**Picking a crystal from films with (010) faces by its electron affinity**

Which of 11 films with (010) faces has an electron affinity of 1.36 eV, within 0.10 eV? We calculate the electron affinity one candidate at a time with optB88-vdW in CP2K. The geometries were taken from an earlier relaxation with PBEsol. The candidates and their band gap, as found in earlier calculations, are these:

```
candidate	crystal structure	film	band gap (eV)
Si2GeC(010)	Cm	3.4 Å	0.914
KCSN(010)	–	13 Å, S at the surface	4.104
HfTiO4(010)	Pc	10.5 Å	3.176
Y4InN5(010)	Immm	7.3 Å	0.853
Al2O3(010)	Pbcn	9.6 Å	2.545
PdSeS(010)	Pca2_1	5.7 Å	0.855
K4C4S3N4O(010)	–	13 Å, O at the surface	4.185
BaH2(010)	Pnma	6.2 Å	2.504
K4TeC4S3N4(010)	–	13 Å, Te at the surface	3.554
MgCd3O4(010)	Amm2	13.0 Å	0.547
Ga2Se3(010)	Cc	5.8 Å	1.407
```

The choice is guided by earlier results for films with (010) faces, where a larger band gap mostly went along with a smaller electron affinity. Candidate one: Y4InN5(010). Result: 2.86 eV. That result is too high, so a crystal with a larger band gap comes next: BaH2(010), whose band gap is 2.504 eV. It gives 1.33 eV. That matches the target within the tolerance. This crystal is the one we were looking for.